The task is to find, among 13 crystals of space group P3m1 that contain sulfur, one with a band gap of 0.363 eV, give or take 0.080 eV. Candidates are calculated one by one with r2SCAN in VASP.

The table below gives the mean atomic mass, already known, for each of the candidates.

```
candidate    mean atomic mass (u)
CdHgTeS                    118.16
Cd4Se3S                     89.83
Zn4Se3S                     66.31
Hg4Se3S                    133.92
Cd3HgSe2S2                  94.99
RbLiSO                      35.12
Hg6SeS5                    120.23
CoPd3Te2S2                  87.19
MgHg3Te2S2                 118.17
Mg3Se2S                     43.82
Mg3Hg3SeS5                  76.16
BaHfS3                      82.40
Cd4Hg2Se3S3                 98.66
```

For crystals of space group P3m1 that contain sulfur, past results indicate that the mean atomic mass and the band gap tend to move in opposite directions. A higher mean atomic mass therefore points to a smaller band gap, which informs the next choice.

Beginning with Mg3Hg3SeS5, we obtain a band gap of 0.493 eV.

Since the value is above the target, a crystal with a higher mean atomic mass comes next. BaHfS3, whose mean atomic mass is 82.40 u, yields 1.684 eV.

BaHfS3 goes the wrong way, which shows that the mean atomic mass alone does not decide the outcome. The search continues. To bring the value down, the next choice has a higher mean atomic mass: Hg6SeS5, at 120.23 u, giving 0.000 eV.

A straight line through the last two results puts the target at a mean atomic mass of about 112.08 u. The nearest of the remaining candidates is CdHgTeS, at 118.16 u, and it gives 0.000 eV.

Too low, so we turn to a lower mean atomic mass, choosing Cd4Hg2Se3S3 (98.66 u), which gives 0.369 eV.

This is the crystal being sought, so the search ends here.